Among 15 films that contain sulfur, which one reaches an electron affinity of 4.440 eV within 0.100 eV? r2SCAN calculations in VASP 6.6.1 test one candidate at a time. All structures come from an earlier relaxation with PBE. Each candidate's band gap, as found in earlier calculations, appears in the table below.

| candidate | crystal structure | film | band gap (eV) |
|---|---|---|---|
| La2SO2(11-20) | P-3m1 | 10.2 Å | 2.8 |
| Cd3Se2S(100) | Imm2 | 4.3 Å | 2.3 |
| SnPb2SeS2(11-20) | P3m1 | 4.3 Å | 1.7 |
| Mg4ZnS5(100) | C2/m | 21.2 Å | 1.7 |
| SnPbTeS(010) | Cm | 4.4 Å | 1.5 |
| TiTl2As2S6(10-10) | P-3 | 5.7 Å | 1.2 |
| HfPtSe2S2(110) | Imm2 | 15.8 Å | 0.4 |
| Pb5SeS4(100) | Immm | 8.6 Å | 1.5 |
| CdS(10-10) | wurtzite | 10.9 Å | 1.8 |
| La2Se2S(11-20) | P-6m2 | 7.0 Å | 1.1 |
| Cd3TeSeS(100) | Imm2 | 8.9 Å | 1.5 |
| CuInS2(110) | I-42d | 3.9 Å | 1.6 |
| Mg2SeS(11-20) | R3m | 6.2 Å | 3.3 |
| CrAgS2(11-20) | R3m | 7.1 Å | 0.5 |
| KYS2(11-20) | R-3m | 8.1 Å | 2.9 |

The search is guided by a trend seen in earlier results for films that contain sulfur: where the band gap is larger, the electron affinity is mostly smaller.

For the first candidate, Mg2SeS(11-20), the electron affinity comes out as 2.901 eV. This is too low, so the next candidate has a smaller band gap: Cd3Se2S(100), at 2.3 eV. It gives 3.779 eV. Too low, so the search moves to a smaller band gap. The choice is CdS(10-10), with 1.8 eV, which gives 4.384 eV. The result lies within the tolerance, so this crystal is the one sought. The search took three runs.